Goal: the share of Si replaced by In where TiTaSi2Ge2 (C2)'s lattice parameter a comes to 4.940 Å, within 0.006 Å. Calculations are done with PBEsol in VASP. The choice of setting is limited to 0, 8.33, 12.5 and 25 %.

The first run is at 8.33 %. It gives 4.914 Å. Too low, and one run gives no direction. A second run follows at 0 %. It gives 4.872 Å. From the last two runs, a straight line puts the target at about 13.5 %. The nearest setting is 12.5 %. There we get 4.941 Å. The value lies within the tolerance, so we stop.

For reference, the table below shows each run in turn.

| share replaced (%) | a (Å) |
|---|---|
| 8.33 | 4.914 |
| 0 | 4.872 |
| 12.5 | 4.941 |